# How the pressure controls the density of ScNbO4 (P-4m2)

Calculations with PBEsol in VASP 6.6.1 are used to find a pressure for ScNbO4 (P-4m2). At that setting, the density should equal 5.850 g/cm³ within 0.020 g/cm³. Only the settings 0, 5, 10 and 20 GPa can be computed. Values between them are not available.

The first run, at 5 GPa, gives 5.499 g/cm³. The current value is too low. We recall that pressure raises the density. This points to 10 GPa as the next setting, and the calculation gives 5.625 g/cm³.

A straight line through the last two runs reaches the target at about 18.9 GPa. The nearest available setting is 20 GPa. It gives 5.848 g/cm³. This is within the tolerance. No further run is needed.

All runs are collected in the following table. They appear in the order of calculation.

```
pressure (GPa)  density (g/cm³)
5                         5.499
10                        5.625
20                        5.848
```